We search for the strain along [0001] under uniaxial stress that sets the band gap of LaLuCO (R3m) to 0.483 eV within 0.020 eV. Each run uses r2SCAN in VASP 6.6.1. Calculations are available only at -3, -1.5, 0, +1.5 and +3 %.

The initial setting is 0 %. It yields 0.390 eV. This is below the target. We probe a second setting, -3 %, to find the trend. The result is 0.258 eV. We draw a straight line through the last two results. It reaches the target at about +2.1 %. At +1.5 %, the nearest option, we obtain 0.439 eV. The last two runs define a straight line. This line meets the target at about +2.6 %. We use +3 %, the nearest available setting, and obtain 0.534 eV. Between +1.5 % and +3 %, two neighbouring settings, the result passes the target of 0.483 eV. Both results lie outside the tolerance. With 0.439 eV, +1.5 % is the closer of the two. The target would be reached at roughly +2.2 % on a straight line.